### Exercise: setting the electron affinity of CsCSN (Pnma) by changing the thickness of a film with (100) faces

At which thickness of a film with (100) faces does the electron affinity of CsCSN (Pnma) reach 1.131 eV, within 0.006 eV? We answer this with HSE06@PBE calculations in GPAW. The structures used here come from an earlier relaxation with r2SCAN. The available runs cover 4, 7.9, 11.9 and 15.9 Å, and no other settings.

At 11.9 Å, the first calculation gives 1.117 eV. That is too low. One run does not show which way to go, so the second run is at 15.9 Å. It gives 1.082 eV.

Going this way made things worse. On the other side, at 7.9 Å, the result is 1.132 eV. We are within the tolerance now, so the search stops here after three runs.

The table below lists all the runs described above, in the order in which they were made.

<table>
<tr><th>thickness (Å)</th><th>electron affinity (eV)</th></tr>
<tr><td>11.9</td><td>1.117</td></tr>
<tr><td>15.9</td><td>1.082</td></tr>
<tr><td>7.9</td><td>1.132</td></tr>
</table>